To find the strain along [010] under uniaxial stress at which the uniaxial stress of FePI (Pmn2_1) comes to −2.065 GPa (within 0.200 GPa), I ran PBEsol calculations in VASP 6.6.1. Settings other than -2, -1, +1 and +2 % could not be run, so only those values are covered.

At −1 %, the first calculation comes out at −0.968 GPa.

Here the physics helps: more stretching needs more tensile stress. With the current value too high, the search moves to −2 %, giving −1.989 GPa.

At −2 %, with −1.989 GPa, the target of −2.065 GPa is met. In total it took two runs.